Tuning the density of InP (zinc blende) by biaxial strain in the (110) plane

Target: a density of 4.86 g/cm³ (within 0.01 g/cm³) for InP (zinc blende). The biaxial strain in the (110) plane is varied and each setting is calculated with Vashishta in LAMMPS. The entries for this crystal cover -1.2, 0, +1.2 and +2.4 % and no other settings.

The first run, at 0 %, gives 4.79 g/cm³.

The current result is too low, and stretching a crystal usually lowers its density. The search therefore moves to -1.2 %. This gives 4.86 g/cm³. The result lies within the tolerance, and the search stops here.